The question is which share of As replaced by Sb brings the density of GaB5As6 (Cm) to 5.86 g/cm³, within 0.03 g/cm³. Calculations with PBE in the unnamed plane-wave code answer it. Runs are possible only at 0, 33.3, 50, 83.3 and 100 %.

Run one is at 0 %. It gives 5.18 g/cm³. The first setting lay at the edge of the range. The resulting value was too low. The search could only continue in one direction. It continued with 50 %. The value there is 5.63 g/cm³. A straight line through the last two results points to roughly 76 %. The next run uses 83.3 %, the nearest setting. It yields 5.84 g/cm³. The value falls inside the tolerance. The search took three runs in all.